### Locating a specified band gap among crystals that contain gallium

Among 10 crystals that contain gallium, one with a band gap of 2.872 eV, within 0.100 eV, is sought. Calculations use HSE06@PBE in GPAW 26.7.0, one candidate per run. Structural relaxation was done separately, with PBE, prior to these calculations. Known mean atomic mass for all candidates:

```
candidate,structure,mean atomic mass (u)
Ga3As2P,Cm,65.00
Ga2AsP,P3m1,61.34
Al4Ga2Sb4AsP,P3m1,70.03
GaIn2P3,Cmc2_1,65.38
GaAlP2,Pmn2_1,39.66
Al2GaIn3AsP5,Cm,58.16
AlGa5N6,P31m,38.30
LaGa2BiO6,R3,58.33
Ga3PO7,R3m,32.01
Al2Ga4SbAs2P3,Cm,58.12
```

The choice of candidate follows a trend seen in earlier results for crystals that contain gallium. There, a higher mean atomic mass mostly comes with a smaller band gap. The first candidate is Ga3PO7, with a band gap of 4.839 eV. To bring the value down, a crystal with a higher mean atomic mass is taken: Al2Ga4SbAs2P3, at 58.12 u. Its result is 1.264 eV. The result is below the target, so the next candidate has a lower mean atomic mass: GaAlP2, at 39.66 u. It gives 2.253 eV. The last value is too low. Moving to a lower mean atomic mass, the next candidate is AlGa5N6, with 38.30 u. It gives 3.335 eV. After four runs, the search ends with no crystal found. On the evidence and the guiding rule, the required mean atomic mass lies between 38.30 u and 39.66 u, and no remaining candidate has a mean atomic mass in that range. The nearest value obtained was that of AlGa5N6, 3.335 eV.